Locating the pressure at which TiSi (Pnma) attains a prescribed lattice parameter a

For TiSi (Pnma), the aim is to find the pressure at which the lattice parameter a comes to 6.2439 Å within 0.0100 Å. Calculations with PBE, carried out in Quantum ESPRESSO, settle the matter. It should be kept in mind that the available settings are restricted to 0, 5, 10 and 20 GPa, and no calculation can be performed between or beyond them.

We begin at 0 GPa, where the calculation gives 6.5351 Å. It is known that pressure usually shortens the lattice parameters. With the current value too high, this fixes the side on which the search must continue, and the run with 5 GPa returned 6.4497 Å. A straight line through the last two runs reaches the target at about 17.0 GPa. The nearest available setting is 20 GPa, which gives 6.2474 Å. With 6.2474 Å at 20 GPa, the target of 6.2439 Å is met, and the search ends after three runs.